Screening crystals of space group I4mm by density

Among 11 crystals of space group I4mm, we look for one with a density of 7.45 g/cm³, to within 0.30 g/cm³. Candidates are calculated one after another with PBE in VASP 6.6.1. The table below gives the known mean atomic mass of each candidate.

| candidate | mean atomic mass (u) |
|---|---|
| InP | 72.90 |
| AlGaOs | 95.64 |
| Na3LaO3 | 36.55 |
| Sn2TeS | 99.27 |
| SnBi2O5 | 77.08 |
| AgCl | 71.66 |
| PbS | 119.63 |
| ZnTl2 | 158.05 |
| LiBC3 | 10.76 |
| LiPS3 | 26.82 |
| PrCuAs2 | 88.58 |

The choice is guided by earlier results for crystals of space group I4mm: in these, a higher mean atomic mass mostly comes with a higher density.

For LiPS3, the first candidate, the calculated density is 2.00 g/cm³.

Too low. Next is a crystal with a higher mean atomic mass, namely PbS (119.63 u), which gives 7.30 g/cm³.

The tolerance is met, and the search ends with this crystal.